Calculations with HSE06@PBE in GPAW 26.7.0 determine the pressure that brings the minimum direct gap of AlAs (zinc blende) to 3.087 eV within 0.040 eV. Before these calculations, all structures were relaxed with PBE. Of all settings, only 0, 2, 4 and 6 GPa can be used for runs.

The first run, at 6 GPa, gives 3.208 eV. With the value from the extreme setting too high, the search moves inward to 2 GPa, which gives 2.783 eV. The last two runs, joined by a straight line, put the target near 4.9 GPa. At 4 GPa, the closest setting available: 3.004 eV. The available settings cannot reach 3.087 eV within tolerance. It falls between the results for the neighbours 4 GPa and 6 GPa, of which 4 GPa is nearer at 3.004 eV. Linear interpolation suggests a setting of about 4.8 GPa.

Runs in chronological order:

```
pressure (GPa),minimum direct gap (eV)
6,3.208
2,2.783
4,3.004
```